## Search over thickness of a film with (010) faces for a wanted electron affinity of SrN6 (Fddd)

At which thickness of a film with (010) faces would the electron affinity of SrN6 (Fddd) come to 2.30 eV, within 0.02 eV? This was determined by PBEsol calculations in the unnamed plane-wave code. Calculations could be carried out only at 5.7, 8.6, 11.5 and 14.4 Å.

The first run, at 5.7 Å, gave 1.99 eV. A value that was too low came from the first run, which had used the setting at the end of the range. The search therefore continued with 11.5 Å on the only side left, and this run gave 2.26 eV. The change was in the right direction but too small. A run further on, at 14.4 Å, gave 2.30 eV. The result lay close enough to the target of 2.30 eV, so the search stopped here.